Adjusting the volume per atom of LiCl (rock salt) by biaxial strain in the (110) plane

The aim is to find the biaxial strain in the (110) plane at which the volume per atom of LiCl (rock salt) reaches 17.25 Å³, within 0.08 Å³. This is determined by calculations with r2SCAN in the unnamed plane-wave code. Runs can be carried out at 0, +1.5, +3 and +4.5 % only.

The first run, at 0 %, gives 16.70 Å³. The present value is too low. As stretching a crystal usually gives it more volume, the appropriate next setting is +1.5 %. The calculation at this setting gives 17.08 Å³.

Moving in the same direction as before, the next run is made at +4.5 %. It gives 17.89 Å³. Since the results at +1.5 % and +4.5 % bracket the target, a run at the intermediate setting +3 % follows, yielding 17.47 Å³. No available setting reproduces 17.25 Å³ within the tolerance. The neighbouring settings +1.5 % and +3 % bracket the target, and the better of them, +1.5 %, gives 17.08 Å³. A straight line through both results reaches the target at approximately +2.2 %.

All runs discussed in this section are collected in the following table, ordered as they were made.

```
strain (%)  volume per atom (Å³)
0                          16.70
1.5                        17.08
4.5                        17.89
3                          17.47
```